Screening crystals of space group P-6m2 for a target elastic constant C12

Target: an elastic constant C12 of 41.34 GPa, within 8.00 GPa, among 10 crystals of space group P-6m2. Each candidate is calculated in turn using PET-OMat-S in UPET.

Earlier calculations give the following mean nearest-neighbour distance for each candidate.

| candidate | mean nearest-neighbour distance (Å) |
|---|---|
| GaCu6Sn | 2.61 |
| Pb3Te2Se | 3.22 |
| Cr4MoN5 | 2.05 |
| W3Mo2N5 | 2.18 |
| Rb4CuAsBr3 | 3.19 |
| Cd2Ni6HgPb3 | 2.66 |
| Nb3CN2 | 2.25 |
| GaCu6Bi | 2.59 |
| NaLaNi4Si2 | 2.48 |
| Rb6AsP | 3.53 |

Earlier results suggest that, within crystals of space group P-6m2, the elastic constant C12 is mostly lower where the mean nearest-neighbour distance is larger. This informs the next choice.

1. Candidate one is GaCu6Sn: 92.57 GPa.
2. The last result is too high, so a crystal with a larger mean nearest-neighbour distance comes next: Rb4CuAsBr3, at 3.19 Å. It gives 9.77 GPa.
3. Too low, so the search moves to a smaller mean nearest-neighbour distance and takes Cd2Ni6HgPb3, with 2.66 Å. The result is 75.17 GPa.

Search closed without a match. On the results so far and the rule guiding the search, the wanted crystal should have a mean nearest-neighbour distance between 2.66 Å and 3.19 Å, but none of the untried candidates falls within that range. The nearest result was that of Rb4CuAsBr3, at 9.77 GPa.